We look for the biaxial strain in the (0001) plane that brings the density of GeTe (R3m) to 5.875 g/cm³ (tolerance 0.004 g/cm³), calculating with PET-OMat-S in UPET. Runs are restricted to -0.75, 0, +0.75 and +1.5 %, and no other settings can be requested.

Starting at 0 %, the result is 5.862 g/cm³. Stretching a crystal usually lowers its density. With the value so far too low, the search continues at −0.75 %, which yields 5.878 g/cm³. With this result inside the tolerance, the search is complete. Exactly 5.875 g/cm³ would need about −0.609 %, interpolated from the runs.